This search runs through 9 crystals that contain aluminium, one r2SCAN calculation in the unnamed code at a time, until an effective hole mass of 0.62 mₑ, within 0.02 mₑ, turns up. Earlier calculations already give the band gap of each candidate, listed below.

\begin{tabular}{lr}
\hline
candidate & band gap (eV) \\
\hline
Al3AuAs2Se2 (P-4m2) & 1.037 \\
Al3SbAs2 (P3m1) & 1.083 \\
LaScAl2O6 (I-42m) & 3.504 \\
Al2Ga2SbP3 (Amm2) & 0.553 \\
AlGa3P2N2 (Cm) & 0.717 \\
Al3CuP2S2 (P-4m2) & 1.475 \\
Ga3AlN4 (Pm) & 2.886 \\
Na2AlGaS4 (I-4) & 3.797 \\
Al6Sb3As2P (P31m) & 0.781 \\
\hline
\end{tabular}

For crystals that contain aluminium, earlier results link the two properties: where the band gap is larger, the effective hole mass is mostly larger too. That pattern steers the search.

For Na2AlGaS4, the first candidate, the calculation returns 0.76 mₑ.

Since the value lies above the target, we choose Ga3AlN4 for its smaller band gap, 2.886 eV. Its result is 0.63 mₑ.

This is the crystal the search is after, found after two runs.